Our task is to find the share of As replaced by Sb at which ZnSiAs2 (I-42d) has a maximum zone-centre vibration frequency of 389.72 cm⁻¹, within 3.00 cm⁻¹. Calculations with PBEsol, run in the unnamed plane-wave code, will answer it. The choice is restricted to 0, 25, 50 and 100 %, since these are the only settings at which a run can be made.

The search opens with a run at 100 %, which gives 337.26 cm⁻¹. Starting at an end of the range gave a value that was too low. That leaves a single direction to search in, and the next choice is 25 %. It yields 378.35 cm⁻¹. A linear estimate from the last two runs puts the target near 4 %. The nearest setting we can use is 0 %, and it gives 389.51 cm⁻¹. The run at 0 %, with 389.51 cm⁻¹, meets the target, and we stop after three runs.